This search concerns TaNbC2 (P-6): which biaxial strain in the (0001) plane brings its mean nearest-neighbour distance to 2.1577 Å, within 0.0005 Å? Each run is a calculation with PBEsol in VASP 6.6.1. The available settings are limited to -1.2, 0, +1.2 and +2.4 %, and no runs can be made at other values.

At 0 %, the first calculation yields 2.1553 Å.
As stretching a crystal usually moves its atoms apart, and the present result is too low, the setting +1.2 % lies on the appropriate side. Its run gives 2.1578 Å.
This value meets the tolerance, and no further runs are needed.